Calculations with HSE06@PBE in GPAW are used to find the biaxial strain in the (110) plane at which the minimum direct gap of SiO2 (I-42d) equals 8.06 eV to within 0.02 eV. Before these calculations, all structures were relaxed with r2SCAN. Only the settings -4.5, -3, -1.5 and 0 % were available for the runs.

A first run is made at 0 % and gives 7.72 eV. Because the opening run already used the outermost setting and came out too low, the search could move in one direction only. The next run used -1.5 %, with the result 7.84 eV.

According to a linear estimate from the last two runs, the target lies near -4.3 %. The closest available setting, -4.5 %, gives 8.06 eV. Here the tolerance is met, and the search stops after three runs in total.

Gathered here, in order of execution, are all the runs discussed in the preceding paragraphs.

| strain (%) | minimum direct gap (eV) |
|---|---|
| 0 | 7.72 |
| -1.5 | 7.84 |
| -4.5 | 8.06 |